Among 10 crystals of three elements, the aim was to find one with a minimum direct gap of 6.646 eV, within 0.100 eV. Each candidate was calculated separately with SCAN in VASP. The crystal structures used here had been relaxed beforehand with LDA.

The mean atomic mass of each candidate was already known and is listed in the following table.

| candidate | structure | mean atomic mass (u) |
|---|---|---|
| TiSiO4 | Cmmm | 23 |
| ScInO3 | R3c | 42 |
| Si5GeN8 | Pm | 23 |
| TiSi2O6 | C222 | 22 |
| Cd4SeS3 | P3m1 | 78 |
| Cs2ICl | R-3m | 107 |
| ScAlN2 | P-6m2 | 25 |
| Si2CO6 | C222 | 18 |
| AlGaO3 | C2/m | 29 |
| BaCO3 | R32 | 39 |

For crystals of three elements, earlier results had shown that a higher mean atomic mass mostly went with a smaller minimum direct gap. The next candidate was chosen with this in mind. First, TiSi2O6 was calculated, giving a minimum direct gap of 4.934 eV. To bring the value up, a candidate with a lower mean atomic mass was needed. The choice was Si2CO6, at 18 u, and its result was 6.673 eV. This identified the crystal that had been sought, so no more candidates were checked.